Matching a wanted maximum zone-centre phonon frequency without LO shift within crystals that contain aluminium

Among 11 crystals that contain aluminium, the workflow searches for one with a maximum zone-centre phonon frequency without LO shift of 737.2 cm⁻¹ within 10.0 cm⁻¹. The maximum zone-centre phonon frequency without LO shift is obtained from LDA calculations in GPAW, one candidate at a time.

Before the search begins, the mean nearest-neighbour distance of each candidate is taken from earlier calculations and listed in the table that follows.

| candidate | structure | mean nearest-neighbour distance (Å) |
|---|---|---|
| LiAlSe2 | R-3m | 2.58 |
| ZnAl2Se2S2 | Cmm2 | 2.31 |
| Al2CuAg | P-6m2 | 2.58 |
| Al3InP4 | P-43m | 2.38 |
| AlBAs2 | R3m | 2.16 |
| Al2Ni | antifluorite | 2.42 |
| Al3Sb2As | I-4m2 | 2.55 |
| NbAlO4 | P-4m2 | 1.88 |
| AlGaRu2 | Heusler | 2.57 |
| Al2CoRu | P4/mmm | 2.48 |
| AlP | zinc blende | 2.35 |

Previous results for crystals that contain aluminium point to a common trend, in which candidates with a larger mean nearest-neighbour distance mostly have a lower maximum zone-centre phonon frequency without LO shift. This trend is used to pick the next candidate. The first candidate is Al2Ni, with a calculated maximum zone-centre phonon frequency without LO shift of 324.9 cm⁻¹. Because the value is too low, the search turns to NbAlO4, which has a smaller mean nearest-neighbour distance (1.88 Å). The calculation gives 732.7 cm⁻¹. With this result inside the tolerance, the crystal is identified, and the workflow stops after two runs.